Among 15 crystals of two elements, which has a mean nearest-neighbour distance of 3.13 Å, within 0.04 Å? We calculate the mean nearest-neighbour distance for one candidate after another with RPBE in GPAW.

The table lists the known mean atomic mass of every candidate.

```json
[
  {"candidate": "LuBi", "structure": "rock salt", "mean atomic mass (u)": 192.0},
  {"candidate": "YAs", "structure": "rock salt", "mean atomic mass (u)": 81.9},
  {"candidate": "AlH3", "structure": "Pnnm", "mean atomic mass (u)": 7.5},
  {"candidate": "Co2Cu", "structure": "P4/mmm", "mean atomic mass (u)": 60.5},
  {"candidate": "Be2C", "structure": "antifluorite", "mean atomic mass (u)": 10.0},
  {"candidate": "BeS", "structure": "zinc blende", "mean atomic mass (u)": 20.5},
  {"candidate": "Au3W", "structure": "Fm-3m", "mean atomic mass (u)": 193.7},
  {"candidate": "Si3Ge", "structure": "Fmm2", "mean atomic mass (u)": 39.2},
  {"candidate": "TaGe", "structure": "zinc blende", "mean atomic mass (u)": 126.8},
  {"candidate": "HfC", "structure": "rock salt", "mean atomic mass (u)": 95.3},
  {"candidate": "ZrTe", "structure": "WC type", "mean atomic mass (u)": 109.4},
  {"candidate": "PbF2", "structure": "fluorite", "mean atomic mass (u)": 81.7},
  {"candidate": "NbN", "structure": "rock salt", "mean atomic mass (u)": 53.5},
  {"candidate": "ZnS", "structure": "zinc blende", "mean atomic mass (u)": 48.7},
  {"candidate": "SnO2", "structure": "I4_1/amd", "mean atomic mass (u)": 50.2}
]
```

For crystals of two elements, earlier results indicate that the mean nearest-neighbour distance is mostly larger where the mean atomic mass is higher. The choice of candidates follows this trend.

Start with BeS. The result is 2.13 Å. The result is below target, so a higher mean atomic mass is called for. LuBi has 192.0 u and comes out at 3.15 Å. The result meets the target of 3.13 Å, so this is the crystal that was looked for.